One of 12 crystals that contain gallium is to be found whose minimum direct gap is 0.212 eV, to within 0.020 eV. optB88-vdW calculations in CP2K 2026.2 treat one candidate at a time. Relaxation of the structures was done first, with PBE+D3(BJ). Each candidate's mean atomic mass, known in advance, is given below.

```
candidate,mean atomic mass (u)
GaSe (P-6m2),74.35
GaSe (P6_3/mmc),74.35
Ga3InTe4 (P3m1),104.30
GaAsP2 (Cm),51.65
GaIn3TeSe3 (Cm),97.34
Ga2SeS (P-6m2),62.62
GaSe (R3m),74.35
GaB5Sb3N3 (C2),44.26
Ga3InSe4 (P3m1),79.98
Ga2In2Se3S (P3m1),79.76
GaSe (P6_3mc),74.35
AlGa2B3N6 (Amm2),23.57
```

Guide: among crystals that contain gallium, earlier results link a higher mean atomic mass with a smaller minimum direct gap in most cases.

1. Ga2SeS is calculated first and gives 0.846 eV.
2. Too high, so next a crystal with a higher mean atomic mass: GaIn3TeSe3, at 97.34 u. It gives 0.272 eV.
3. By a straight line through the last two points, the target lies near a mean atomic mass of 100.97 u. Ga3InTe4, with 104.30 u, comes closest and gives 0.219 eV.

This is the crystal sought, and the search stops here after three runs.